## MgCdCl4 (C2/m): number of layers required for a target band gap

For MgCdCl4 (C2/m), the number of layers giving a band gap of 4.108 eV within 0.010 eV is located with PBE+D3(BJ) calculations in the unnamed code. The accessible settings are limited to 1, 2, 3 and 5 layers.

At 1 layer, the first run yields 4.226 eV. With the first run at an end of the range and its value too high, the remaining candidates all lie on one side. 2 layers comes next and yields 4.104 eV. The result matches the target of 4.108 eV within tolerance, and no further runs are needed.